We want the transverse strain of KHf2BiO6 (Pmm2) to be −0.73 %, within 0.09 %. The question is which strain along [010] under uniaxial stress gives this. Calculations with SCAN in VASP answer it. The allowed settings are -3, -1.5, +1.5 and +3 %. We cannot run a calculation at any other setting.

The first setting is −3 %. The value there is 1.01 %. The value so far is too high. We know that a crystal that is stretched in one direction usually shrinks across it. So the next setting is −1.5 %, on the side this points to. It gives 0.47 %.

A linear estimate from the last two runs gives about +1.8 %. The nearest available setting is +1.5 %. There we get −0.41 %. Fit a straight line to the last two points. The target falls at about +2.6 %. So the next run is at +3 %. It gives −0.79 %. This value is close enough to the target of −0.73 %. The search stops here.